The task is to find, among 15 crystals of space group P4/mmm, one with a mean nearest-neighbour distance of 2.84 Å within 0.03 Å. Candidates are calculated one after another using SevenNet-l3i5 in SevenNet. The table below lists the mean atomic mass of each candidate, which is already known.

| candidate | mean atomic mass (u) |
|---|---|
| SrCaCu2O4 | 39.8 |
| ZnCdO2 | 52.4 |
| BaMg4Si3 | 39.9 |
| RuMo | 98.5 |
| Ti2MnRu | 62.9 |
| NaInSe | 72.3 |
| Ba3HfNb2O9 | 61.4 |
| CoNiSi4 | 38.3 |
| Ca2ScNbO6 | 31.4 |
| CuRu3 | 91.7 |
| BaSr2Pb3O9 | 71.9 |
| TiAl5CoW | 53.2 |
| KLaRu2O6 | 47.6 |
| Sr2Co2O5 | 41.5 |
| ScAlN2 | 25.0 |

Among crystals of space group P4/mmm, a higher mean atomic mass has mostly gone with a larger mean nearest-neighbour distance in earlier results. This helps us decide which candidate to try.

The search begins with Ti2MnRu, for which the result is 2.64 Å.

This is too low, so the next candidate should have a higher mean atomic mass: NaInSe, with 72.3 u. It gives 2.86 Å.

That is within the tolerance, so the search ends here after two runs.